# Target minimum direct gap in crystals that contain oxygen: candidate search

The question is which of 8 crystals that contain oxygen reaches a minimum direct gap of 3.4 eV within 0.2 eV. Calculations with PBE+D3 in GPAW 26.7.0 address one candidate at a time. The table lists the mean atomic mass of each candidate, known beforehand.

| candidate | mean atomic mass (u) |
|---|---|
| LiHO (Cmcm) | 8 |
| SrO (rock salt) | 52 |
| ZnO (wurtzite) | 41 |
| SiP2O7 (P6_3/m) | 20 |
| Mg3ZnO4 (Cmmm) | 25 |
| SiO2 (C2/c) | 20 |
| CO2 (P6_222) | 15 |
| SnO2 (I4_1/amd) | 50 |

Earlier results for crystals that contain oxygen show that those with a higher mean atomic mass mostly have a smaller minimum direct gap. This guides the choice of candidates. The first candidate is SiP2O7, with a minimum direct gap of 5.7 eV. Too high. Next is ZnO, with the higher mean atomic mass of 41 u, giving 0.8 eV. From a straight line through the last two points, the target corresponds to a mean atomic mass of about 30 u. Mg3ZnO4, at 25 u, comes nearest among those left and yields 3.4 eV. This crystal matches the target of 3.4 eV. The search ends after three runs.